Runs with GFN1-xTB in tblite search for the strain along [001] under uniaxial stress that brings the volume per atom of AlP (zinc blende) to 21.62 Å³, within 0.01 Å³. The available settings are 0, +0.8, +1.6 and +2.4 %, and nothing in between can be run.

Starting at 0 % yields 21.50 Å³. So far the result is too low, and stretching a crystal usually gives it more volume. That points to +1.6 %, which gives 21.62 Å³. Here the search ends, since the result is within the tolerance.